### Films that contain lanthanum with a prescribed surface energy

Which of the 12 films that contain lanthanum has a surface energy of 1.46 J/m², within 0.05 J/m², is found by calculating candidates in turn with PET-MAD-S 1.6 in UPET 0.3.1.

The table gives the mean nearest-neighbour distance of the candidates, taken from earlier calculations.

| candidate | crystal structure | film | mean nearest-neighbour distance (Å) |
|---|---|---|---|
| LaB6(110) | Pm-3m | 14.7 Å | 1.871 |
| CsLaCdN2(100) | Cmc2_1 | 3.7 Å | 2.248 |
| LaPt2Si2(110) | P4/nmm | 6.4 Å | 2.566 |
| LaMgHg2(110) | Heusler | 7.9 Å | 3.129 |
| LaCoO3(11-20) | R-3c | 8.1 Å | 1.973 |
| LaAlSi2(11-20) | P-3m1 | 10.4 Å | 2.611 |
| LaCu2Ge2(100) | I4/mmm | 8.4 Å | 2.541 |
| LaHg2(11-20) | P6/mmm | 12.5 Å | 3.085 |
| LaMgAg2(110) | Heusler | 5.0 Å | 2.907 |
| KLaTiO4(100) | P4/nmm | 7.6 Å | 2.096 |
| La2S2O(010) | Pnma | 6.1 Å | 2.497 |
| LaB5C(110) | P4mm | 8.8 Å | 1.820 |

For films that contain lanthanum, earlier results indicate that the surface energy is mostly lower where the mean nearest-neighbour distance is larger. The choice of candidates follows this trend.

For LaPt2Si2(110), the first candidate, the calculated surface energy is 1.29 J/m².

Since the value is below the target, we move to a smaller mean nearest-neighbour distance and take LaCu2Ge2(100), whose mean nearest-neighbour distance is 2.541 Å. The result is 1.36 J/m².

Too low, so a smaller mean nearest-neighbour distance is chosen: La2S2O(010), at 2.497 Å. Result: 0.94 J/m².

La2S2O(010) breaks the rule of thumb: its result is further from the target. Other factors than the mean nearest-neighbour distance matter here. The search continues. To raise the result, KLaTiO4(100) is taken next, with a smaller mean nearest-neighbour distance of 2.096 Å. It gives 0.89 J/m².

The result for KLaTiO4(100) moved away from the target, against the rule of thumb. The mean nearest-neighbour distance is therefore not all that counts. The search continues. Since the value is below the target, we move to a smaller mean nearest-neighbour distance and take LaB6(110), whose mean nearest-neighbour distance is 1.871 Å. The result is 2.72 J/m².

A straight line through the last two results puts the target at a mean nearest-neighbour distance of about 2.026 Å. Of the remaining candidates, LaCoO3(11-20) comes nearest (1.973 Å). It gives 1.49 J/m².

This is the crystal that was looked for. The search took six runs.